This search finds the share of Na replaced by Li that brings the mean nearest-neighbour distance of Na3Sb (P6_3/mmc) to 2.851 Å, with a tolerance of 0.020 Å. All runs were done with PBEsol in GPAW. For this question, the choice is limited to 0, 33.3, 66.7, 83.3 and 100 %, since those are the only settings at which runs are possible.

At 33.3 %, the result is 2.917 Å. Too high. One run is not enough to know which way to go, so the next run is at 0 %. It gives 3.102 Å. The last change took us further from the target. Running instead at 66.7 %, on the opposite side, gives 2.854 Å. That meets the target within the tolerance, which ends the search after three runs.

The runs described above are listed here in the order in which they were carried out.

| share replaced (%) | mean nearest-neighbour distance (Å) |
|---|---|
| 33.3 | 2.917 |
| 0 | 3.102 |
| 66.7 | 2.854 |